Which of these 12 crystals of space group P4/mmm that contain tungsten has a density of states near the Fermi level of 0.83 states/eV per atom, within 0.02 states/eV per atom? To find out, we calculate the density of states near the Fermi level candidate by candidate, with PBEsol in GPAW.

Each candidate comes with a known mean atomic mass, listed here.

| candidate | mean atomic mass (u) |
|---|---|
| TaWSi2 | 105.24 |
| Al2CoW | 74.18 |
| VWN2 | 65.70 |
| Al4NiCuW2 | 74.73 |
| Cu2PtW | 126.50 |
| TaNbW2 | 160.38 |
| Al5CuWMo | 59.78 |
| CuW | 123.69 |
| TaWC2 | 97.20 |
| NbAl6W | 54.83 |
| CoRu2W | 111.23 |
| TaWGe2 | 127.51 |

The choice is guided by what earlier results show for crystals of space group P4/mmm that contain tungsten. Within this group, a higher mean atomic mass mostly comes with a higher density of states near the Fermi level.

The calculation for VWN2 comes first and gives 0.75 states/eV per atom.

Since the value is too low, the next candidate should have a higher mean atomic mass. We take Al2CoW, with 74.18 u, which gives 0.53 states/eV per atom.

With Al2CoW, the value moved away from the target rather than towards it. The mean atomic mass alone does not settle the question, so the search continues. We are below the target, and a crystal with a higher mean atomic mass comes next: CoRu2W, at 111.23 u. Its result is 0.83 states/eV per atom.

With this, the target of 0.83 states/eV per atom is met, and the search among the crystals ends.